The target is a density of 8.20 g/cm³ for PbBiClO2 (Cmcm), to within 0.02 g/cm³. The setting varied is biaxial strain in the (100) plane, and each run uses PET-OMat-S+D3(BJ) in UPET. Runs exist for -3, -2, -1 and 0 % only.

Starting at -2 % yields 8.45 g/cm³. Given that stretching a crystal usually lowers its density, and that the present result is too high, the search continues with -1 %. The value there is 8.32 g/cm³. Drawing a straight line through the two latest results puts the target near -0.1 %. At 0 %, the nearest setting, the result is 8.19 g/cm³. The search is complete after three runs, since the result lies within the tolerance.